Question: which strain along the line at right angles to a shortest lattice vector under uniaxial stress brings the band gap of MoO3 (single layer) to 1.521 eV, within 0.020 eV? Method: PBE in SIESTA. Only -1, -0.5, 0, +0.5 and +1 % can be used as settings.

The search starts at 0 %. The result there is 1.633 eV.

The result is too high. With only one point, the direction is unknown. A second run at -1 % gives 1.440 eV.

By a straight line through the last two results, the target lies at about -0.58 %. -0.5 % is the nearest setting that can be used. It gives 1.535 eV.

The search ends here, after three runs. The result is within the tolerance.